### The density of K2HBrO (P2_1/m) and the biaxial strain in the (010) plane needed to reach a given value

For K2HBrO (P2_1/m), we look for the biaxial strain in the (010) plane that brings the density to 2.637 g/cm³, allowing a deviation of 0.006 g/cm³, and we do so by running PBEsol calculations in VASP. The only settings at which we can run the calculation are -1.6, -0.8, 0, +0.8 and +1.6 %.

Our first run is made at +1.6 % and returns 2.540 g/cm³.

So far the result is too low. Physics tells us that stretching a crystal usually lowers its density, and following that hint we move to +0.8 %, where the value comes out at 2.568 g/cm³.

A linear estimate from the last two runs places the target near −1.17 %. The nearest setting we can use is −0.8 %, and there the calculation gives 2.625 g/cm³.

Going on in the same direction, to −1.6 %, because the last step did not go far enough, we obtain 2.653 g/cm³.

The target of 2.637 g/cm³ falls between the results for −1.6 % and −0.8 %, two adjacent settings, and neither is close enough to count. We therefore report the closer one, −0.8 %, with 2.625 g/cm³, and note that a linear estimate puts the target at about −1.14 %.

For reference, the runs discussed above are gathered in the following table in the order in which they were made.

| strain (%) | density (g/cm³) |
|---|---|
| 1.6 | 2.540 |
| 0.8 | 2.568 |
| −0.8 | 2.625 |
| −1.6 | 2.653 |